Calculations with PBEsol in VASP are used to find out which strain along [001] under uniaxial stress brings the volume per atom of Ba2TiSnO6 (P4/mmm) to 13.34 Å³, to within 0.01 Å³. Calculations can only be carried out at the following settings: -0.75, 0, +0.75 and +1.5 %.

The search starts at -0.75 %, where the result is 13.24 Å³. At this stage the value is too low. Since stretching a crystal usually gives it more volume, the search moved to 0 %, and the calculation there gave 13.29 Å³. From the last two runs, a straight line would reach the target near +0.75 %. Since the nearest available setting is +0.75 %, the next run uses it and gives 13.34 Å³. Since this lies within the tolerance, no further runs are needed.